Exercise: at which thickness of a film with (0001) faces does the mean nearest-neighbour distance of SiO2 (P3_221) reach 1.560 Å, within 0.003 Å? We answer this with calculations using rigid-ion Morse in LAMMPS. Calculations are available only at 5.5, 9.1, 12.7 and 16.4 Å.

At 9.1 Å, the first calculation gives 1.546 Å. The value is below the target. We do not yet know the direction. A second run at 5.5 Å gives 1.512 Å. The direction was wrong. A run on the other side, at 16.4 Å, gives 1.567 Å. Between 9.1 Å and 16.4 Å the value passes the target. We run at 12.7 Å and get 1.559 Å. This is within the tolerance, so the search ends.